Band gap of crystals of three elements: locating a target value

Which of the 10 crystals of three elements has a band gap of 1.9 eV, within 0.1 eV, is found by calculating candidates in turn with PBE in GPAW. The structures used here are those relaxed with PBEsol.

The table below gives the known mean atomic mass of each candidate.

| candidate | mean atomic mass (u) |
|---|---|
| In4AuPt (R-3m) | 142 |
| Na2SeO3 (P321) | 29 |
| GaIn3Te4 (I-42m) | 116 |
| SrZrO3 (Imma) | 45 |
| Al4Ga3Tl (R-3m) | 65 |
| TiSi3O8 (Cmmm) | 22 |
| Na2Zn2S3 (P2_1/c) | 39 |
| ZrSn3S8 (R-3m) | 59 |
| SrSnO2 (P2_1/m) | 60 |
| Ti2AlAg (I4/mmm) | 58 |

Within crystals of three elements, earlier results show that candidates with a higher mean atomic mass mostly have a smaller band gap. The next candidate is chosen accordingly.

For GaIn3Te4, the first candidate, the calculated band gap is 0.0 eV. The last result is too low, so the next candidate has a lower mean atomic mass: Al4Ga3Tl, with 65 u. It gives 0.0 eV. Too low. Next is a crystal with a lower mean atomic mass, namely TiSi3O8 (22 u), which gives 1.8 eV. This is the crystal that was looked for. The search took three runs.